We look for a crystal among 8 films that contain gallium with a surface energy of 0.8 J/m². A deviation of up to 0.1 J/m² is accepted. Each candidate is calculated separately with MACE 0.3.16 at the MACE-MPA-0+D3(BJ) level.

Earlier calculations give the mean nearest-neighbour distance of each candidate. The table below lists them.

| candidate | crystal structure | film | mean nearest-neighbour distance (Å) |
|---|---|---|---|
| GaIn2As3(100) | I-4m2 | 4.2 Å | 2.5321 |
| Al2GaN3(010) | Imm2 | 4.7 Å | 1.8388 |
| Sr2GaSbO6(100) | I4/m | 11.0 Å | 2.0579 |
| ScAlGaN3(11-20) | P3m1 | 4.8 Å | 1.8861 |
| Ga3In2As5(010) | Cm | 6.2 Å | 2.4846 |
| GaAlN2(010) | Cm | 6.3 Å | 1.8527 |
| Ga4InAs2P3(11-20) | R3m | 4.0 Å | 2.3657 |
| Ga2O3(0001) | R-3c | 6.7 Å | 1.8740 |

For films that contain gallium, earlier results link mean nearest-neighbour distance and surface energy. As the mean nearest-neighbour distance rises, the surface energy usually falls. The choice follows that link. For GaAlN2(010), the first candidate, we get 2.2 J/m². The result is above the target. The next candidate should have a larger mean nearest-neighbour distance. We take Ga4InAs2P3(11-20), whose mean nearest-neighbour distance is 2.3657 Å, and get 0.7 J/m². This is the crystal the search was after. It took two runs to find it.